I looked for the pressure at which the lattice parameter c of Al3Pt2 (P-3m1) hits 5.171 Å (tolerance 0.006 Å), using MACE-MPA-0 in MACE. Runs are only available at 0, 5, 10 and 20 GPa.

The first run, at 20 GPa, gives 5.104 Å.

Pressure usually shortens the lattice parameters. With the current value too low, that points to 5 GPa, and the run there gives 5.185 Å.

Since the target falls between 5 GPa and 20 GPa, I tried 10 GPa in between and got 5.154 Å.

There is no setting that hits 5.171 Å. It falls between the results of the adjacent settings 5 GPa and 10 GPa, both outside the tolerance. Closest: 5 GPa, with 5.185 Å. By linear interpolation the target corresponds to about 7.3 GPa.